### A search over biaxial strain in the (001) plane for the wanted volume per atom of Co2Ni2Si3Ge (Pm)

The goal is a volume per atom of 12.511 Å³ for Co2Ni2Si3Ge (Pm), within 0.020 Å³. We look for the biaxial strain in the (001) plane that gives it. The runs use PBE in GPAW 26.7.0. There are runs at 0, +0.8, +1.6 and +2.4 %. Those are the only settings we can use.

The search begins at 0 %, which gives 12.399 Å³.

The value came out too low. What we know is that stretching a crystal usually gives it more volume. So +0.8 % is the sensible next step. It gives 12.504 Å³.

That is close enough to the target. The search took two runs.